### Finding the share of Ti replaced by Hf that gives Ti2N (rutile) a desired lattice parameter a

At which share of Ti replaced by Hf does the lattice parameter a of Ti2N (rutile) come to 5.0074 Å, within 0.0050 Å? We settle this by calculations with PET-OMAD-S in UPET 0.3.1. Calculations are available only at the following settings: 0, 6.25, 12.5 and 25 %.

Starting at 6.25 %, the result is 4.9329 Å.
Being below the target, this result calls for a second run to find the trend. At 12.5 % we obtain 4.9541 Å.
Drawing a straight line through the two most recent results, the target lies at roughly 28.2 %. At the nearest setting, 25 %, the result is 5.0044 Å.
The result lies within the tolerance of the target value, so no further runs are needed.